Screening crystals that contain aluminium for a given mean nearest-neighbour distance

Which of 12 crystals that contain aluminium has a mean nearest-neighbour distance of 2.621 Å, within 0.030 Å? The mean nearest-neighbour distance is calculated for one candidate at a time with SevenNet-0 in SevenNet.

The mean atomic mass of each candidate is already known and listed below.

| candidate | structure | mean atomic mass (u) |
|---|---|---|
| AlGa4P4N | Cm | 44.38 |
| MgAlGaO4 | Cm | 26.43 |
| Hf6AlC7 | R-3m | 84.43 |
| AlTlF4 | P4/mmm | 51.23 |
| Al8NiCuIr2 | C222 | 60.21 |
| NbAlO4 | P-4m2 | 30.65 |
| AlGa3P4 | Pmm2 | 45.01 |
| AlGaBSb3 | P3m1 | 78.80 |
| La2YAlO6 | C2/m | 48.97 |
| K2AlAuI6 | P4/mmm | 106.35 |
| Al3Pd2 | P-3m1 | 58.76 |
| Al2CuIrRu2 | P4/mmm | 85.31 |

Among crystals that contain aluminium, a higher mean atomic mass has mostly gone with a larger mean nearest-neighbour distance in earlier results, and the search uses this. For K2AlAuI6, calculated first, the result is 3.010 Å. The result is above the target. We turn to AlGaBSb3, whose mean atomic mass is lower at 78.80 u, and obtain 2.476 Å. Based on a straight line through the last two values, the target lies at a mean atomic mass of approximately 86.28 u. The closest candidate not yet calculated is Al2CuIrRu2, at 85.31 u, and its result is 2.590 Å. No crystal meeting the condition was found in three runs. Taken together with the guiding rule, the results narrow the wanted mean atomic mass to the interval between 85.31 u and 106.35 u. The untried candidates all lie outside it, so the search ends. The closest value obtained was 2.590 Å, for Al2CuIrRu2.